## Target band gap within crystals that contain selenium

The task is to find, among 10 crystals that contain selenium, one whose band gap is 2.847 eV within 0.200 eV. Calculations use GLLB-SC in GPAW, one crystal at a time. Structures were relaxed beforehand with PBEsol.

Each candidate's mean atomic mass is known beforehand, as listed below.

| candidate | structure | mean atomic mass (u) |
|---|---|---|
| Zn3Cd2HgSe6 | P3m1 | 91.28 |
| SnPb2TeSe2 | Imm2 | 136.44 |
| Cu2Se | R-3m | 68.69 |
| Mg2SeS | Cm | 39.91 |
| MgSe | zinc blende | 51.64 |
| Be4TeSe3 | P-43m | 50.07 |
| TeSe5 | C2 | 87.08 |
| ZnSe | zinc blende | 72.18 |
| MgZnSeS | Pmm2 | 50.18 |
| MgCd2HgSe4 | Cm | 95.70 |

Earlier results for crystals that contain selenium show that those with a higher mean atomic mass mostly have a smaller band gap. This guides the choice here. The first candidate is MgSe. Its band gap comes out at 5.032 eV. That is too high, so a crystal with a higher mean atomic mass is next: TeSe5, at 87.08 u. It gives 0.627 eV. Joining the last two results by a straight line points to a mean atomic mass of about 69.22 u. Among the rest, Cu2Se, at 68.69 u, is closest. Its result is 2.242 eV. After three runs, the search stops without a result. The results so far and the rule behind the search put the mean atomic mass of the wanted crystal between 51.64 u and 68.69 u. No untried candidate lies in that range. The closest result was Cu2Se, with 2.242 eV.